**Tuning the density of Cu (fcc) through the share of Cu replaced by Pt**

At which share of Cu replaced by Pt does Cu (fcc) attain a density of 20.8 g/cm³ within 0.6 g/cm³? I address this question with MACE-MPA-0 in MACE 0.3.16. Calculations were feasible at 0, 25, 50, 75 and 100 % and at no other setting.

I begin at 0 %, where I find 8.8 g/cm³.

My first result, obtained at one limit of the settings, was below the target. With only one direction left to explore, I ran 50 % next and obtained 15.5 g/cm³.

The last two runs, joined by a straight line, put the target at roughly 90 %. At 100 %, the nearest available setting, I find 20.6 g/cm³.

The result agrees with 20.8 g/cm³ within the tolerance, which concluded the search. In total I made three runs.